## Shear strain between [100] and [001] as a route to a target minimum direct gap in Ba2ZrTiO6 (P4/mmm)

The aim is to find the shear strain between [100] and [001] at which Ba2ZrTiO6 (P4/mmm) has a minimum direct gap of 1.96 eV, within 0.01 eV. Each run is a PBEsol calculation in Quantum ESPRESSO 7.5. The search is limited to the settings 0, +1.2, +2.4 and +3.6 %, since runs are possible there and nowhere else.

The first run, at 0 %, gives 2.01 eV. The first run used a setting at one end of the range, and its result was too high. Only settings on one side of it remain. The next run uses +2.4 % and gives 1.96 eV. This result is close enough to the target, so no further run is needed.